The question is at which share of Zn replaced by Cd the lattice parameter a of MgZn2O3 (Cm) comes to 12.91 Å, within 0.05 Å. It is settled by PBE calculations run in VASP. Runs are possible only at 0, 25, 50, 75 and 100 %.

A first calculation at 75 % yields 12.79 Å. This falls short, and the right direction is not yet known. A second run at 25 % gives 12.18 Å. Wrong direction. Going to the other side, to 100 %, gives 12.92 Å. Target reached within the tolerance after three runs, so no further runs are needed. Interpolated between runs, the point of exactly 12.91 Å lies near 98.1 %.